Calculations with rigid-ion Morse in LAMMPS 22 Jul 2025 are used to determine the biaxial strain in the (001) plane at which Mg2ZnO3 (C2/m) has a volume per atom of 9.265 Å³, to within 0.020 Å³. No settings other than -1.5, -0.75, 0, +0.75 and +1.5 % were considered in the runs.

At 0 %, the initial run returns 9.368 Å³.

The current value is too high, and the physics offers a clear guide here: stretching a crystal usually gives it more volume. Following this, the search turns to -0.75 %, where the value is 9.273 Å³.

This meets the target of 9.265 Å³ within the tolerance, which concludes the search after two runs.